**Selecting from crystals that contain iron by longitudinal speed of sound**

This search goes through 17 crystals that contain iron to find one with a longitudinal speed of sound of 5.041 km/s within 0.070 km/s. The calculations use MACE-MPA-0 in MACE, one crystal at a time.

The following table lists the candidates together with their known mean atomic mass.

| candidate | structure | mean atomic mass (u) |
|---|---|---|
| Sr2FeBiO6 | Fm-3m | 53.6 |
| Mn2FeNi | P4/mmm | 56.1 |
| FeCo7 | Cmm2 | 58.5 |
| Mg2FeB6 | C2/m | 18.8 |
| Mn2FeNi4Pt | P4mm | 74.4 |
| Fe4Pd | R-3m | 66.0 |
| MnFeNi3Pd3 | P2/m | 75.8 |
| FeGe2 | P4/mmm | 67.0 |
| FeCoNi | P3m1 | 57.8 |
| FeCo2Ni4Pt | P4mm | 75.4 |
| FeSeS | Pmn2_1 | 55.6 |
| MnFeCoPt | P4mm | 91.2 |
| FeCoNi4Pt6 | I4/mmm | 126.7 |
| Fe6Ni2As3P | Pm | 59.0 |
| Fe4PdRu | Cmmm | 71.8 |
| FeNi4CuS8 | F-43m | 43.6 |
| FeTeS | P2_1/c | 71.8 |

For crystals that contain iron, previous results indicate that the longitudinal speed of sound is mostly lower where the mean atomic mass is higher. This trend is used to choose candidates.

The search begins with FeGe2. Its calculated longitudinal speed of sound is 5.385 km/s. To bring the value down, we go to a higher mean atomic mass. The candidate Mn2FeNi4Pt, at 74.4 u, gives 5.087 km/s. This is the crystal that was looked for, so the search ends here.